Calculations with PBE in VASP 6.6.1, one candidate at a time, look for a maximum zone-centre phonon frequency without LO shift of 735.46 cm⁻¹ within 20.00 cm⁻¹ among 11 crystals of space group P-4m2.

Known bulk moduli of the candidates, taken from earlier calculations, are listed below.

| candidate | bulk modulus (GPa) |
|---|---|
| InAuP2 | 63 |
| AlBSb2 | 66 |
| Al2GaInN4 | 168 |
| GaIn3As2P2 | 52 |
| AlBN2 | 258 |
| RbMgScN2 | 46 |
| Na2InAgP2 | 42 |
| Li2MnCoP2 | 78 |
| SiGe3 | 67 |
| Mg2SeS | 50 |
| GaAlSb2 | 47 |

Earlier results for crystals of space group P-4m2 show that a higher bulk modulus mostly goes with a higher maximum zone-centre phonon frequency without LO shift. This guides the choice of candidates. For SiGe3, the first candidate, maximum zone-centre phonon frequency without LO shift is 378.80 cm⁻¹. Since the target is undershot, the next candidate is Al2GaInN4, whose bulk modulus is higher at 168 GPa, and it returns 738.60 cm⁻¹. Close enough to 735.46 cm⁻¹, so this is the crystal sought.